Sought: the biaxial strain in the (0001) plane that gives Ta2WN3 (P3) a mean nearest-neighbour distance of 2.0463 Å, within 0.0020 Å. All runs were made with r2SCAN in VASP. No settings other than -4.5, -3, -1.5 and 0 % were considered in the calculations.

At 0 %, the first run yields 2.0635 Å. The next run used -1.5 %, which gave 2.0473 Å. This setting was chosen on the side indicated by physics, since stretching a crystal usually moves its atoms apart and the preceding value was too high. This value lies within the tolerance, so the search was concluded after two runs.